The question here is at which biaxial strain in the (010) plane the volume per atom of WMoN2 (Pmc2_1) reaches 9.93 Å³, within 0.01 Å³. We answer it with PET-MAD-S 1.6 calculations in UPET 0.3.1. The available settings are -2.4, -1.6, -0.8 and 0 %, and no others can be run.

We start at −0.8 % and get 10.02 Å³. We know that stretching a crystal usually gives it more volume. With the current value too high, that points toward −2.4 %, which comes out at 9.84 Å³. A straight line through the last two runs reaches the target at about −1.60 %. The nearest available setting is −1.6 %, which gives 9.93 Å³. That lands within the tolerance, so we are done after three runs.